Which of 11 crystals of four elements has a bulk modulus of 69.2 GPa, to within 5.0 GPa? Candidates are calculated one after another with LDA in CP2K.

Previous calculations give the following values of the mean nearest-neighbour distance for the candidates.

```
candidate           mean nearest-neighbour distance (Å)
Al4TeSe2S (R3m)                                    2.45
Al3BP2N2 (P-4m2)                                   1.94
GaBSbP (P3m1)                                      2.13
Sc2AlInN4 (P2/m)                                   2.16
GaIn2Sb2P (I-4m2)                                  2.60
GeBi2Te2Se2 (R-3m)                                 2.89
GeBi2Te2Se2 (R3m)                                  2.89
AgBiAsI (R3m)                                      2.84
AlGa2As2P (P3m1)                                   2.39
Sb4Te4SeS (P2/m)                                   2.94
GaInCu2Se4 (I-42m)                                 2.41
```

In earlier results for crystals of four elements, those with a larger mean nearest-neighbour distance have, for the most part, a lower bulk modulus. The selection of candidates takes this into account.

Calculated first, GaIn2Sb2P gives a bulk modulus of 56.1 GPa. Too low. The search turns to Al4TeSe2S, whose mean nearest-neighbour distance of 2.45 Å is smaller, and finds 31.1 GPa. The result for Al4TeSe2S moved away from the target, contrary to the rule of thumb, which shows that the mean nearest-neighbour distance alone does not decide the outcome. The search continues. With the value too low, Sc2AlInN4 is chosen next for its smaller mean nearest-neighbour distance of 2.16 Å. The calculation returns 224.4 GPa. A straight line through the last two results puts the target at a mean nearest-neighbour distance of about 2.39 Å. Among the remaining candidates, AlGa2As2P comes nearest, with 2.39 Å, and it gives 79.0 GPa. Linear estimation from the two latest results points to a mean nearest-neighbour distance near 2.41 Å. The remaining candidate closest to this is GaInCu2Se4 (2.41 Å), for which the result is 72.5 GPa. With this result inside the tolerance, the crystal sought has been found after five runs.